The goal is to find the strain along [001] under uniaxial stress that gives Cu3Au (Cu3Au type) a volume per atom of 12.799 Å³, within 0.005 Å³. Calculations with PBEsol in VASP are used for this. The calculations can only be done at 0, +1, +2 and +3 %.

A first run is made at +3 %. It gives 12.896 Å³.

So far the result is too high. Since stretching a crystal usually gives it more volume, the next setting should be +1 %. The run with +1 % gives 12.826 Å³.

I drew a straight line through the last two results. It meets the target at about +0.2 %. The nearest setting is 0 %, which gives 12.802 Å³.

This is within the tolerance. The search is complete.